# Picking a crystal by maximum atomic spin moment among crystals of space group I4/mmm that contain oxygen

We search 13 crystals of space group I4/mmm that contain oxygen for a maximum atomic spin moment of 3.7 μB, within 0.3 μB, using PBEsol calculations in the unnamed plane-wave code, one candidate after another.

Earlier calculations give the volume per atom of each candidate, listed in the table below.

| candidate | volume per atom (Å³) |
|---|---|
| Sr2RhO4 | 13.383 |
| Ba2MnCu2Se2O2 | 17.881 |
| Ta2AlRuPb4O12 | 12.428 |
| La2Co2Se2O3 | 16.024 |
| Ba2CuTeO6 | 13.299 |
| La2CoO4 | 12.839 |
| Ta2FeRuPb4O12 | 12.729 |
| Ba2Fe2H2Se2O | 17.968 |
| Ca2VO4 | 11.644 |
| Ba2Fe2Se2OF2 | 18.296 |
| Ba2CoCu2S2O2 | 16.311 |
| Gd2BiO2 | 20.212 |
| Ca2Eu2As2O | 22.777 |

Among crystals of space group I4/mmm that contain oxygen, earlier results show that a larger volume per atom mostly goes with a larger maximum atomic spin moment. We use this to choose the next candidate. As a first candidate, Ca2Eu2As2O gives 6.8 μB. Since the result is too high, we pick a crystal with a smaller volume per atom, namely Ba2MnCu2Se2O2 (17.881 Å³), and get 3.6 μB. The search among the candidates therefore ends with this crystal, whose result lies within the tolerance.